**Finding the right biaxial strain in the (001) plane for a chosen band gap in HfTiO4 (I-4m2)**

Our target is a band gap of 2.09 eV for HfTiO4 (I-4m2), within 0.01 eV, and the setting to vary is the biaxial strain in the (001) plane. Each run is a PBEsol calculation in VASP. The choice is limited, as the calculations can be carried out only at -1, 0, +1 and +2 %.

At 0 %, the starting point, the result is 2.25 eV. Too high, then. Since one result says nothing about the direction of change, a further run follows at -1 %, producing 2.35 eV.

Drawing a straight line through the two most recent results puts the target near +1.6 %. We run at +2 %, the closest setting on offer, and get 2.09 eV. This falls within the tolerance of the target, and the search ends after three runs.